The target is a volume per atom of 8.017 Å³ for LiH (rock salt), within 0.030 Å³. We calculate with PBE in SIESTA 5.4.2 to locate the biaxial strain in the (111) plane that gives it. Runs are available at -3, -2, -1 and 0 % and at no other setting.

A first calculation at 0 % gives 8.117 Å³.

The value so far is too high. Since stretching a crystal usually gives it more volume, the search moves to -2 %, which gives 7.807 Å³.

From the last two runs, a linear estimate puts the target at about -0.6 %. The run at -1 %, the nearest available setting, returns 7.962 Å³.

The search ends without a suitable setting. The target of 8.017 Å³ lies between the results for -1 % and 0 %, which are neighbours, but neither falls within the tolerance. The closest is -1 %, with 7.962 Å³, and a straight line between the two results reaches the target at about -0.6 %.

We collect all runs in the following table, in the order in which they are made.

| strain (%) | volume per atom (Å³) |
|---|---|
| 0 | 8.117 |
| -2 | 7.807 |
| -1 | 7.962 |